**Which of the crystals that contain iodine has the wanted formation energy**

Which of these 11 crystals that contain iodine comes to a formation energy of -1.945 eV/atom, within 0.070 eV/atom? Each is calculated in turn with r2SCAN using VASP. Previous calculations supply the following values of mean nearest-neighbour distance:

| candidate | mean nearest-neighbour distance (Å) |
|---|---|
| Cd2Ge2I3N3 (R3) | 2.299 |
| Ag2PtI3Br (Amm2) | 2.687 |
| Sr4IBr7 (Cm) | 3.071 |
| Hg2IF (I4mm) | 2.373 |
| KBaI3 (P4/mbm) | 3.485 |
| Cs2SnI4BrCl (I4mm) | 3.024 |
| Cd4Bi6ICl (C2) | 2.825 |
| KICl2 (R-3m) | 2.781 |
| Cs6Se2ICl (P-6m2) | 3.542 |
| Cs2YAuI6 (P4/mmm) | 3.171 |
| CsPbICl2 (P4/mmm) | 3.151 |

Previous work on crystals that contain iodine shows that their mean nearest-neighbour distances and formation energies mostly move in opposite directions, which guides the selection.

We begin with Hg2IF. Its formation energy comes out as -0.789 eV/atom. To lower the result, we choose Cs2SnI4BrCl, whose mean nearest-neighbour distance of 3.024 Å is larger. The calculation gives -1.367 eV/atom. The last value is too high. A larger mean nearest-neighbour distance points to Cs2YAuI6, at 3.171 Å, which gives -1.461 eV/atom. Too high. The next candidate should have a larger mean nearest-neighbour distance, so we take KBaI3 (3.485 Å). Its result is -1.971 eV/atom. This result lies within the tolerance, which identifies the crystal being searched for.